# Shortest interatomic distance of Nb2N (P-31m) as a function of pressure

The question addressed is at which pressure the shortest interatomic distance of Nb2N (P-31m) comes to 2.119 Å, within 0.001 Å. It is answered with PBEsol calculations in the unnamed plane-wave code. No settings other than -2, -1, 0, 0.3, 0.7, 1.5, 5, 7.5 and 10 GPa can be used for runs.

A value of 2.145 Å results from the initial run at 0 GPa. The value obtained so far is too high. Since pressure usually brings the atoms closer together, 0.3 GPa was run next, and 2.144 Å was obtained. By linear estimate, the target should be reached at about 7.80 GPa. The next run is therefore made at 7.5 GPa, which gives 2.126 Å. A straight-line estimate through the last two points gives about 10.30 GPa. The nearest available setting is 10 GPa, and it yields 2.120 Å. The target of 2.119 Å is thereby met within the tolerance. No further runs are needed.